**Finding the biaxial strain in the (0001) plane at which BN (P6_3/mmc) reaches a target band gap**

For BN (P6_3/mmc), we look for the biaxial strain in the (0001) plane that brings the band gap to 4.221 eV, within 0.007 eV. The runs are done with vdW-DF-cx in VASP. Runs can only be done at -3, -2, -1 and 0 %. Nothing in between is available.

We start at 0 % and obtain 4.126 eV.

Run 1 was at an end of the available range. The value was too low. The search continues on the one remaining side. Setting -2 % gives 4.217 eV.

That is close enough to the target of 4.221 eV, so the search stops here after two runs.